## Screening crystals of 5 elements for a target formation energy

The goal is a formation energy of -2.29 eV/atom, with a tolerance of 0.10 eV/atom. We go through 15 crystals of 5 elements one at a time and calculate the formation energy with MACE-MPA-0+D3(BJ) in MACE 0.3.16.

Earlier calculations give the volume per atom of each candidate, as listed below.

```
candidate               volume per atom (Å³)
Mg3ZnSiGeO8 (P3m1)                    10.881
ZrSi2Ge4SnO16 (Cm)                     9.861
Al3Ga3SbAs3P2 (P31m)                  22.767
Y2BiSb3Br2O8 (I4mm)                   16.221
Ga9In3TeSe2S9 (P31m)                  24.460
Ba2Sr2Zr3HfO12 (P4mm)                 14.711
Sr4MgZnB4O12 (C2/m)                   11.569
NaLi2C3N3O3 (Cm)                      12.484
Ba2SrCaSn4O12 (I4/mmm)                13.886
CaMg2ZnCd2Se6 (Cm)                    27.780
NaLaZrHfO6 (I-4)                      13.467
BaSrZrTiO6 (I-4)                      13.544
Be2SiGeAsP3 (P1)                      17.154
Sc2TaNbN4O2 (Amm2)                    16.208
BaSrZrHfO6 (C2/c)                     14.426
```

Among crystals of 5 elements, a larger volume per atom mostly goes with a higher formation energy, according to earlier results. The search uses this to choose among the candidates.

The first candidate is Be2SiGeAsP3, with a formation energy of -0.29 eV/atom.

Since the value is too high, the next choice is ZrSi2Ge4SnO16, with a smaller volume per atom of 9.861 Å³. The calculation returns -2.27 eV/atom.

This crystal is the one the search looks for, so the search ends here.